The question considered here is which of 12 crystals of three elements reaches a band gap of 0.80 eV to within 0.10 eV. Calculations in the unnamed plane-wave code with PBEsol address it, candidate by candidate. For all candidates, the mean atomic mass is known in advance and is given below.

```
candidate         structure  mean atomic mass (u)
SnSb2Te4               R-3m                   125
Li2MgBr4               Cmmm                    51
Ir3BBr                Pm-3m                   133
Ga8Sb3P5              I-4m2                    67
SrZrO3     cubic perovskite                    45
ScTlO2                 R-3m                    70
K4OBr2               I4/mmm                    47
Ce3CoBr3              Pm-3m                   103
ScAl3N4                  Cm                    23
GeSb2Te4                R3m                   118
Sr2RuH6               Fm-3m                    31
TlBiTe2                R-3m                   167
```

Earlier results for crystals of three elements show that those with a higher mean atomic mass mostly have a smaller band gap. This tendency guides the choice of candidates here. Starting with SnSb2Te4, the calculated band gap is 0.03 eV. This value is too low, so a crystal with a lower mean atomic mass is considered next: Ce3CoBr3, whose mean atomic mass is 103 u. It gives 0.00 eV. Against the expected tendency, Ce3CoBr3 takes the value further from the target. Evidently, the mean atomic mass does not determine the outcome on its own. To raise the result, a candidate with a lower mean atomic mass is selected, namely ScTlO2 (70 u). It yields 0.81 eV. The deviation from the target lies within the tolerance. This crystal is accordingly the one sought, found after three runs.